# Crystals of space group P2_1/m screened for a target mean nearest-neighbour distance

There are 13 crystals of space group P2_1/m to choose from. The aim is a mean nearest-neighbour distance of 1.592 Å, within 0.030 Å. Candidates are calculated one after the other with PET-MAD-S 1.6 in UPET 0.3.1. For every candidate, the mean atomic mass is already known. The table lists it.

```
candidate  mean atomic mass (u)
Pt6Si5                   119.17
Zr2TiN3                   45.39
ZrTiSi4                   41.91
Ag3SnP7                   59.92
TiSnO3                    42.91
RbGeCl3                   52.89
HfTaSi2                  103.90
Ge2SnN4                   45.71
TiPdSi2                   52.61
LaBO3                     39.54
In2AsP                    83.88
HfVSi2                    71.40
BiSb                     165.37
```

For crystals of space group P2_1/m, earlier results indicate that the mean atomic mass and the mean nearest-neighbour distance tend to rise together. This informs which candidate to try.

The first candidate is ZrTiSi4. Its mean nearest-neighbour distance comes out as 2.522 Å. The result lies above the target. We therefore turn to a crystal with a lower mean atomic mass: LaBO3, at 39.54 u. Its value is 1.580 Å. With this result the target is met. The search ends here.